Target: a volume per atom of 14.41 Å³ (within 0.06 Å³) for ZnAu (CsCl type). The pressure is varied and each setting is calculated with PBEsol in VASP. The answer is limited to the computed settings, which are 0, 5, 10 and 15 GPa.

The search begins at 5 GPa with a result of 14.84 Å³.

The value so far is too high. Since pressure lowers the volume per atom, the next run uses 15 GPa, which gives 14.09 Å³.

A linear estimate through the last two points gives about 10.7 GPa, so the next run is at 10 GPa. It yields 14.43 Å³.

With this run the target of 14.41 Å³ is reached within the tolerance, after three runs in all.